Finding the biaxial strain in the (0001) plane that gives Pb2TeSe (R-3m) the density we want

Our goal here is a density of 7.87 g/cm³ for Pb2TeSe (R-3m), within 0.01 g/cm³. We vary the biaxial strain in the (0001) plane and calculate each setting with PBE in GPAW 26.7.0. Here the calculations cover -1, -0.5, 0, +0.5 and +1 % and no other settings.

Our first try is at -1 %, and it comes out at 8.03 g/cm³. Right now we are too high. Here the physics helps: stretching a crystal usually lowers its density. That points us to 0 %, which gives 7.95 g/cm³. If we draw a straight line through the last two points, it reaches the target near +1.00 %. We run the closest available setting, +1 %, and get 7.87 g/cm³. That falls inside the tolerance around the target, and we are done after three runs.